The aim was to find the biaxial strain in the (111) plane at which the density of PbF2 (fluorite) came to 8.596 g/cm³, within 0.020 g/cm³. The runs used LDA in CP2K 2026.2. Only a fixed set of settings was available for the simulations: -3, -1.5, 0, +1.5 and +3 %.

The first run, at 0 %, gave 8.383 g/cm³.
The value so far was too low. Since stretching a crystal usually lowers its density, the next run used -1.5 %, which gave 8.487 g/cm³.
Drawing a straight line through the two latest results suggested about -3.1 %. The nearest setting, -3 %, gave 8.593 g/cm³.
That settled it. The result lay within the tolerance, and three runs had been enough.